Lattice parameter a of ZnCdTeSe (R3m) versus share of Te replaced by S: search for a target value

We search for the share of Te replaced by S that brings the lattice parameter a of ZnCdTeSe (R3m) to 4.02 Å, within 0.01 Å, using PBEsol calculations in GPAW. Calculations are available only at 0, 33.3, 66.7 and 100 %.

Starting at 66.7 %, the result is 4.11 Å. Since the value is too high and one point gives no direction, 100 % is tried next, giving 4.01 Å. The result meets the target of 4.02 Å within tolerance, so the search stops here, after two runs.